**Finding the pressure at which AlH3 (R-3c) reaches a target minimum direct gap**

The aim of this numerical experiment is to find the pressure at which the minimum direct gap of AlH3 (R-3c) reaches 2.97 eV, within 0.03 eV, using PBEsol calculations in VASP. Within the present set of calculations, the setting can take only the values 0, 1.5, 3, 4.5 and 6 GPa, and values in between are not accessible.

The search opens with a run at 6 GPa, which gives 3.08 eV. With the first run placed at the outermost setting and its result above the target, every remaining candidate lies on one side. The next step is 3 GPa, and it gives 2.87 eV. From a straight line through the last two points, the target should lie at about 4.4 GPa. The closest setting that can be used is 4.5 GPa, which yields 2.99 eV. This lies within the tolerance around the target of 2.97 eV, so the search ends here after three runs.